Among 16 crystals of space group P3m1, we are looking for one whose maximum zone-centre phonon frequency without LO shift is 735.3 cm⁻¹, to within 20.0 cm⁻¹. Each candidate is calculated in turn with HSE06 in the unnamed plane-wave code.

Earlier calculations provide the mean nearest-neighbour distance of every candidate, as listed here.

| candidate | mean nearest-neighbour distance (Å) |
|---|---|
| NbVN2 | 1.876 |
| NiAuPdSn | 2.521 |
| ZrCdN2 | 2.187 |
| InAu2PdSb | 2.775 |
| HfCdN2 | 2.178 |
| NiAuSnSb | 2.634 |
| AlB3As3N | 1.952 |
| MgZrN2 | 2.082 |
| WMoN2 | 1.968 |
| SiGe | 2.401 |
| HfCuN2 | 2.024 |
| SiSn | 2.600 |
| MgVN2 | 2.000 |
| AlWN2 | 1.888 |
| InNiAuSn | 2.622 |
| HfMoSi2C4 | 1.945 |

When choosing among crystals of space group P3m1, it helps that a larger mean nearest-neighbour distance has mostly gone with a lower maximum zone-centre phonon frequency without LO shift in earlier results for such crystals. We let this guide the search.

1. We begin with HfCdN2, which gives 673.2 cm⁻¹.
2. Too low. The next candidate should have a smaller mean nearest-neighbour distance, so we pick MgZrN2, with 2.082 Å, and get 683.4 cm⁻¹.
3. The result is below the target. We therefore move to a smaller mean nearest-neighbour distance and try MgVN2 (2.000 Å), which gives 721.6 cm⁻¹.

With that, this crystal meets the target of 735.3 cm⁻¹, and no further candidates need checking.